What biaxial strain in the (001) plane brings the density of VS2 (Pa-3) to a target value

At what biaxial strain in the (001) plane does VS2 (Pa-3) get a density of 4.107 g/cm³, within 0.010 g/cm³? Calculations with PBEsol in GPAW answer that. Settings other than -2, -1, 0, +1 and +2 % could not be run, so only those values are covered.

At 0 %, the first calculation comes out at 4.000 g/cm³.

So far the result is too low, and stretching a crystal usually lowers its density. That points to -2 %, and running it gave 4.109 g/cm³.

Close enough: the result is within tolerance, and two runs were needed in total.